Among 12 films that contain fluorine, we search for an ionisation energy of 8.35 eV, with a tolerance of 0.10 eV. The ionisation energy is calculated for one candidate after another, with r2SCAN in VASP.

The table below lists the mean nearest-neighbour distance of each candidate. These values come from earlier calculations.

<table>
<tr><th>candidate</th><th>crystal structure</th><th>film</th><th>mean nearest-neighbour distance (Å)</th></tr>
<tr><td>CsKF2(110)</td><td>P4/mmm</td><td>5.7 Å</td><td>2.70</td></tr>
<tr><td>Na2CuF4(010)</td><td>P2_1/c</td><td>13.8 Å</td><td>2.00</td></tr>
<tr><td>Rb2NaCoF6(110)</td><td>Fm-3m</td><td>6.1 Å</td><td>2.11</td></tr>
<tr><td>Rb2SiF6(110)</td><td>Fm-3m</td><td>11.9 Å</td><td>1.97</td></tr>
<tr><td>ZnF2(110)</td><td>rutile</td><td>10.2 Å</td><td>1.98</td></tr>
<tr><td>RbNaF2(110)</td><td>P4/mmm</td><td>5.3 Å</td><td>2.41</td></tr>
<tr><td>NaMgF3(001)</td><td>Pnma</td><td>5.3 Å</td><td>1.99</td></tr>
<tr><td>NaBF4(001)</td><td>Cmcm</td><td>10.3 Å</td><td>1.55</td></tr>
<tr><td>PbF2(010)</td><td>Pnma</td><td>3.9 Å</td><td>2.29</td></tr>
<tr><td>LiF(110)</td><td>rock salt</td><td>12.9 Å</td><td>1.94</td></tr>
<tr><td>SrBrF(100)</td><td>P4/nmm</td><td>6.3 Å</td><td>2.69</td></tr>
<tr><td>MgF2(101)</td><td>rutile</td><td>5.2 Å</td><td>1.92</td></tr>
</table>

I used a trend from earlier results for films that contain fluorine. In these, a larger mean nearest-neighbour distance mostly comes with a lower ionisation energy.

The search begins with NaBF4(001). Its ionisation energy is 9.78 eV. The result is above the target. The next candidate should have a larger mean nearest-neighbour distance. We choose MgF2(101), at 1.92 Å. It gives 8.88 eV. A straight line through the last two results puts the target at a mean nearest-neighbour distance of about 2.14 Å. Of the crystals left, Rb2NaCoF6(110) comes closest, at 2.11 Å. It gives 6.27 eV. From the last two results, a straight line suggests a mean nearest-neighbour distance near 1.96 Å. We take Rb2SiF6(110), whose mean nearest-neighbour distance is 1.97 Å. The result is 8.51 eV. The last two results give a linear estimate of about 1.98 Å for the mean nearest-neighbour distance. Among those left, ZnF2(110) is nearest, at 1.98 Å. It gives 8.34 eV. This is within the tolerance of the target. So this is the crystal we were looking for.